Among 10 crystals that contain oxygen, one with a mean nearest-neighbour distance of 2.51 Å within 0.01 Å is sought. Candidates are calculated one after another using WC in SIESTA. Already known for all candidates is the mean atomic mass, shown in the table below.

| candidate | structure | mean atomic mass (u) |
|---|---|---|
| AgO2 | Fd-3m | 47 |
| SrHfTiPbO6 | F-43m | 62 |
| Bi2SO2 | I4/mmm | 96 |
| Sr2ZrTiO6 | I4/m | 41 |
| Hf2TiSiO8 | Pm | 47 |
| GeO2 | P6_222 | 35 |
| SrZnO2 | Cmcm | 46 |
| Mn3Cd2O8 | C2/m | 40 |
| HfWO4 | Pmmm | 71 |
| Li2O | antifluorite | 10 |

In earlier work on crystals that contain oxygen, crystals with a higher mean atomic mass were mostly found to have a larger mean nearest-neighbour distance. The search uses this tendency to select candidates.

For the first candidate, Mn3Cd2O8, the calculation gives 1.93 Å. This is too low, so a crystal with a higher mean atomic mass is taken next: Bi2SO2, whose mean atomic mass is 96 u. It gives 2.50 Å. This crystal is therefore the one sought, and the search ends.